## Finding the biaxial strain in the (0001) plane at which MgZnO2 (P-6m2) reaches a target mean nearest-neighbour distance

We want to know at which biaxial strain in the (0001) plane the mean nearest-neighbour distance of MgZnO2 (P-6m2) comes to 1.9163 Å, allowing 0.0030 Å either way. PBEsol+U calculations in VASP 6.6.1 will tell us. Keep in mind that runs exist for -3, -2, -1 and 0 % only.

Starting at 0 %, we obtain 1.9737 Å.
At this point the result is too high, and stretching a crystal usually moves its atoms apart. The search therefore continues with -2 %, which yields 1.9342 Å.
Drawing a straight line through the last two results, we expect the target at about -2.9 %. We run at the closest available setting, -3 %, and get 1.9144 Å.
This lies within the tolerance of the target, so no further runs are needed.